We set out to find which thickness of a film with (0001) faces gives CdSnO3 (R-3) an electron affinity of 4.40 eV, within 0.04 eV, by calculating with PBE in SIESTA. The structures used here come from an earlier relaxation with LDA, a different method from the one used for the values. Only certain settings are open to the calculations here, namely 4.9, 9.9, 14.8 and 19.7 Å.

Starting at 4.9 Å, we obtain 3.74 eV. The search began at an extreme setting, and the result came out too low. That leaves settings on one side only. Trying 14.8 Å next gives 4.54 eV. Because the target falls between the results for 4.9 Å and 14.8 Å, the next setting is 9.9 Å, which lies between them. It gives 4.38 eV. Close enough to the target of 4.40 eV, that result ends the search.

Below, the runs are listed one by one, in the same order as they were performed.

| thickness (Å) | electron affinity (eV) |
|---|---|
| 4.9 | 3.74 |
| 14.8 | 4.54 |
| 9.9 | 4.38 |